**Screening crystals of four elements by mean nearest-neighbour distance**

Among 10 crystals of four elements, we look for one with a mean nearest-neighbour distance of 2.5614 Å, within 0.0300 Å. The mean nearest-neighbour distance is calculated for one candidate at a time with PET-OMAD-S in UPET. To guide the choice, the table below gives the mean atomic mass of each candidate, which is known in advance.

```json
[
  {"candidate": "In3SbTe5Se", "structure": "Cm", "mean atomic mass (u)": 118},
  {"candidate": "HfWSiC", "structure": "R3m", "mean atomic mass (u)": 101},
  {"candidate": "Al3Pd3PtGe", "structure": "R3", "mean atomic mass (u)": 83},
  {"candidate": "Hf2Ti2CN", "structure": "Pm", "mean atomic mass (u)": 80},
  {"candidate": "Mg2CdAsCl3", "structure": "P4/mmm", "mean atomic mass (u)": 49},
  {"candidate": "Ga6SbAs4P", "structure": "P3m1", "mean atomic mass (u)": 73},
  {"candidate": "AlB2SbP2", "structure": "I-4m2", "mean atomic mass (u)": 39},
  {"candidate": "NbMo2CN2", "structure": "P3m1", "mean atomic mass (u)": 54},
  {"candidate": "GaIn2AsN2", "structure": "P3m1", "mean atomic mass (u)": 67},
  {"candidate": "AuGe2SbTe5", "structure": "P3m1", "mean atomic mass (u)": 122}
]
```

For crystals of four elements, earlier results suggest a useful rule: where the mean atomic mass is higher, the mean nearest-neighbour distance is mostly larger too. This helps decide which candidate to try.

We start with NbMo2CN2. Its mean nearest-neighbour distance is 2.1637 Å. Since the value falls short, the search moves to Al3Pd3PtGe, whose mean atomic mass of 83 u is higher. It gives 2.5635 Å. With this, the target of 2.5614 Å is met within the tolerance, and the search among the crystals is over.